# Selecting from crystals that contain arsenic for a required density

Among 12 crystals that contain arsenic, we search for one whose density is 5.63 g/cm³ within 0.10 g/cm³. The candidates are calculated one by one with LDA, using VASP.

For every candidate we already know the mean atomic mass, as listed below.

```
candidate       structure  mean atomic mass (u)
K2SnBiAsS6             P3                    61
BeGeAs2               R3m                    58
Ge2As2Te5           P-3m1                   104
AuSiAs       half-Heusler                   100
CdSnAs2             I-42d                    95
YInAsN               P3m1                    73
AlGaAsP              Pmm2                    51
Ga2AsP                R3m                    61
AlBAs2                R3m                    47
In5As4P               I-4                    90
AlGaAsN              Pmm2                    46
Al2In2SbAs3           R3m                    79
```

Earlier results for crystals that contain arsenic show that those with a higher mean atomic mass mostly also have a higher density. We used this to guide the choice of candidates. We start with K2SnBiAsS6, which gives 4.03 g/cm³. Too low, so we move to a higher mean atomic mass. The candidate In5As4P has 90 u and gives 5.58 g/cm³. This crystal is the one the search was after. Finding it took two runs in total.